Determination of the biaxial strain in the (0001) plane that yields a target minimum direct gap in SiGe5 (P3m1)

This study seeks the biaxial strain in the (0001) plane that brings the minimum direct gap of SiGe5 (P3m1) to 1.22 eV, within 0.02 eV, by means of mBJ calculations with VASP. The crystal structures were relaxed beforehand with PBEsol. In the present work, only the settings -2, -1, 0, +1 and +2 % were accessible to calculation.

We begin at +1 %, which gives 0.86 eV.

The value lies below the target. To establish the direction of change, a second run at -1 % is made, giving 1.19 eV.

Moving further in the same direction, a run at -2 % is performed, giving 1.27 eV.

With the target of 1.22 eV falling between the results for -2 % and -1 %, and no further setting available between them, the search ends without a result inside the tolerance. The nearest value, 1.19 eV, is obtained for -1 %. By linear interpolation, the target would correspond to approximately -1.4 %.